**A screen of crystals of space group P3m1 for a given minimum direct gap**

The task is to find a crystal with a minimum direct gap of 2.845 eV, within 0.090 eV. There are 11 crystals of space group P3m1 to choose from. We calculate them one by one with HSE06 in VASP 6.6.1. The atomic positions and cells had been relaxed with PBEsol before these runs. Each candidate's mean atomic mass is known in advance. It is listed below.

| candidate | mean atomic mass (u) |
|---|---|
| ScAl4InN6 | 29.31 |
| AlGa3SbP3 | 56.35 |
| ZnCdHgS3 | 79.09 |
| MgCdHgTe3 | 120.02 |
| ScAl5N6 | 21.99 |
| ZnHgSe2 | 105.98 |
| LuCuS2 | 75.66 |
| Zn4TeS3 | 60.66 |
| Si3PbC4 | 42.44 |
| GaIn7N8 | 61.59 |
| Ga2InP3 | 57.86 |

For crystals of space group P3m1, earlier results link mean atomic mass and minimum direct gap. Where the mean atomic mass is higher, the minimum direct gap is mostly smaller. This helps us pick candidates. First we calculate Ga2InP3. Its minimum direct gap is 1.926 eV. This lies below the target. So we move to a lower mean atomic mass. ScAl4InN6 has 29.31 u and gives 2.799 eV. With this crystal the search is complete.